Determination of the biaxial strain in the (100) plane that yields a target density in MgSiAs2 (I-42d)

This section determines the biaxial strain in the (100) plane at which the density of MgSiAs2 (I-42d) equals 3.751 g/cm³ to within 0.010 g/cm³, using r2SCAN calculations in VASP. Within the present scheme, calculations are possible exclusively at -4.5, -3, -1.5 and 0 %.

The search begins at 0 %, where the value is 3.593 g/cm³. The current value is too low. It is known that stretching a crystal usually lowers its density. The search therefore moves to −3 %, which yields 3.715 g/cm³.

Linear estimation from the last two results places the target near −3.9 %. The closest setting available is −4.5 %, where the value is 3.783 g/cm³. Between −4.5 % and −3 %, two neighbouring settings, the result passes through the target value of 3.751 g/cm³, yet neither setting gives a result within the tolerance. −4.5 % is the closer of the two, with 3.783 g/cm³. By linear interpolation, the target would be reached at about −3.8 %.

The following table collects all runs described above, in chronological order.

| strain (%) | density (g/cm³) |
|---|---|
| 0 | 3.593 |
| −3 | 3.715 |
| −4.5 | 3.783 |